For GaInN2 (P3m1), a density of 6.83 g/cm³ is targeted, with a tolerance of 0.01 g/cm³. The biaxial strain in the (0001) plane is varied, and each setting is calculated with LDA in VASP 6.6.1. Runs could be carried out at -1.5, -0.75, 0, +0.75 and +1.5 % and at no other setting.

Starting at +0.75 %, the calculation returns 6.69 g/cm³. The last result was too low. The correction follows from the fact that stretching a crystal usually lowers its density. The next run was made at −0.75 %. This gave 6.83 g/cm³. The search is complete after two runs. At −0.75 %, the value is 6.83 g/cm³.